The search covers 10 crystals with the wurtzite structure and looks for a density of 3.3 g/cm³ ± 0.2 g/cm³. Each candidate gets its own PBE+D3 calculation in Quantum ESPRESSO.

The following list shows the mean atomic mass, known for all candidates.

```
candidate  mean atomic mass (u)
LiCl                       21.2
CuCl                       49.5
AlP                        29.0
HgTe                      164.1
CdS                        72.2
ZnO                        40.7
InN                        64.4
ZnS                        48.7
BeO                        12.5
AuCl                      116.2
```

Earlier results for crystals with the wurtzite structure show a trend: the mean atomic masses and densities mostly rise together. This trend steers the choice of the next candidate. For ZnO, the first candidate, the calculation gives 5.5 g/cm³. That is too high, so the next candidate has a lower mean atomic mass: LiCl, at 21.2 u. It gives 1.8 g/cm³. The last two results, joined by a straight line, call for a mean atomic mass near 29.1 u. Among the candidates left, AlP at 29.0 u comes nearest and gives 2.3 g/cm³. After three runs, no candidate remains in the expected range. Judging by the results and the rule behind the search, the wanted crystal should have a mean atomic mass between 29.0 u and 40.7 u. No untried crystal lies there. The closest result comes from AlP, with 2.3 g/cm³.